## Setting the uniaxial stress of CaCd2P2 (P-3m1) by adjusting the strain along [11-20] under uniaxial stress

This page records a search for the strain along [11-20] under uniaxial stress at which the uniaxial stress of CaCd2P2 (P-3m1) comes to 1.274 GPa, with a tolerance of 0.100 GPa. All runs use MACE-MPA-0 in MACE. We can run calculations at -1.6, -0.8, +0.8 and +1.6 % and at no other settings.

Starting at -0.8 %, the result is -0.679 GPa. The value so far is too low. Since more stretching needs more tensile stress, the next run moves to +0.8 %, which gives 0.644 GPa. A straight line through the last two runs reaches the target at about +1.56 %. The nearest available setting is +1.6 %, which gives 1.262 GPa. The result lies within the tolerance, which ends the search after three runs.